### Adjustment of biaxial strain in the (111) plane to reach a target Fermi velocity in Cs (bcc)

To establish the biaxial strain in the (111) plane that gives Cs (bcc) a Fermi velocity of 5.30 ×10⁵ m/s, within 0.01 ×10⁵ m/s, a series of LDA calculations is run in FLEUR. The crystal structures had been relaxed with PBEsol beforehand. Calculations are available only at -3, -1.5, 0, +1.5 and +3 %.

A first calculation at 0 % yields 5.32 ×10⁵ m/s. This is above the target. As a single run does not show which direction to take, a second run is made at +1.5 %. It gives 5.35 ×10⁵ m/s. A straight line through the two most recent results suggests the target near -1.0 %. The closest available setting is at -1.5 %, and there the value is 5.29 ×10⁵ m/s. This is within the tolerance of the target, and the search ends here.